Picking out one of the crystals of space group P4/mmm by its mean nearest-neighbour distance

Our goal is a mean nearest-neighbour distance of 2.1682 Å, within 0.0200 Å, among 11 crystals of space group P4/mmm. We compute the mean nearest-neighbour distance of one candidate after another with r2SCAN in VASP 6.6.1. We already know the mean atomic mass of every candidate, as the table shows.

| candidate | mean atomic mass (u) |
|---|---|
| PdRu | 104 |
| KHf2BiS6 | 80 |
| Sr2LaNbO6 | 50 |
| CuAg | 86 |
| HfWO4 | 71 |
| CdPb3Te4 | 156 |
| WMoSi4 | 65 |
| VIr | 122 |
| SrMn3O4 | 40 |
| KSrNb2O6 | 41 |
| CsZn4As3 | 77 |

Earlier results on crystals of space group P4/mmm point to a trend: where the mean atomic mass is higher, the mean nearest-neighbour distance is mostly larger. This trend guides the choice.

First we calculate CuAg, which gives a mean nearest-neighbour distance of 2.7148 Å. That is too high, so we turn to a crystal with a lower mean atomic mass: SrMn3O4, with 40 u. It gives 2.0433 Å. We fit a straight line to the last two results and read off a mean atomic mass of about 49 u. Next is Sr2LaNbO6, whose mean atomic mass of 50 u is closest. It gives 2.2572 Å. The last two results, on a straight line, place the target at a mean atomic mass near 46 u. KSrNb2O6 lies closest with 41 u and gives 2.1710 Å. That value matches the target, 2.1682 Å, and the search ends after four runs.